I search 10 crystals that contain aluminium for an elastic constant C11 of 96.33 GPa, allowing 9.00 GPa. One candidate at a time, I compute the elastic constant C11 with PBE in SIESTA 5.4.2.

Earlier calculations give the volume per atom of each candidate, as listed below.

\begin{tabular}{lrr}
\hline
candidate & structure & volume per atom (Å³) \\
\hline
Al3SbAs2 & P3m1 & 25.91 \\
NbAlCoRu & P4mm & 14.12 \\
TiAlRu2 & Heusler & 14.18 \\
Al4Sb3As & P3m1 & 28.83 \\
ZnAlCo & half-Heusler & 14.85 \\
AlIn2As3 & I-4m2 & 27.80 \\
AlIn2AsP2 & I-4m2 & 25.61 \\
Al4RhIr3 & Im-3m & 13.72 \\
Al3Ag & Cu3Au type & 16.92 \\
AlRh & CsCl type & 13.62 \\
\hline
\end{tabular}

Earlier results for crystals that contain aluminium show that those with a larger volume per atom mostly have a lower elastic constant C11. I use this to choose the next candidate.

I begin with Al3Ag and get an elastic constant C11 of 137.11 GPa.

The value is too high, so the next candidate is AlIn2AsP2, with a larger volume per atom of 25.61 Å³. It yields 115.34 GPa.

The result is above the target. Next I try AlIn2As3, whose volume per atom is larger (27.80 Å³), and obtain 99.54 GPa.

This crystal meets the requirement, and the search ends.